Biaxial strain in the (10-10) plane as a route to a target strain normal to the plane in AlGaO3 (R-3)

At which biaxial strain in the (10-10) plane does the strain normal to the plane of AlGaO3 (R-3) reach 1.395 %, within 0.200 %? Calculations with MACE-MPA-0 in MACE answer this. Runs can only be done at -2.4, -1.2, +1.2 and +2.4 %.

The first run, at +1.2 %, gives −0.820 %. The current result is too low, and a crystal that is stretched in a plane usually gets thinner across it. The search therefore continues with −1.2 %, which gives 0.891 %.

A linear estimate from the last two runs points to about −1.9 %. The closest setting on offer is −2.4 %. It gives 1.852 %. No available setting meets the target. The neighbouring settings −2.4 % and −1.2 % give results on either side of 1.395 %, but both miss the tolerance. Closest is −2.4 %, at 1.852 %. Linear interpolation puts the target at about −1.8 %.

The table below lists every run described above, in the order in which it was made.

| strain (%) | normal strain (%) |
|---|---|
| 1.2 | −0.820 |
| −1.2 | 0.891 |
| −2.4 | 1.852 |